We sought the biaxial strain in the plane normal to [001] at which AlRu (CsCl type) had a volume per atom of 13.06 Å³, within 0.02 Å³, and answered the question with r2SCAN in the unnamed plane-wave code. Calculations could be performed at -1.49, -1.01, 0 and +1.07 %, and at these settings alone.

At 0 %, the first calculation yielded 13.26 Å³. The value obtained so far was too high. Since stretching a crystal usually gives it more volume, the next run used -1.49 %, which gave 13.06 Å³. It fell within the tolerance, so the search stopped at this point.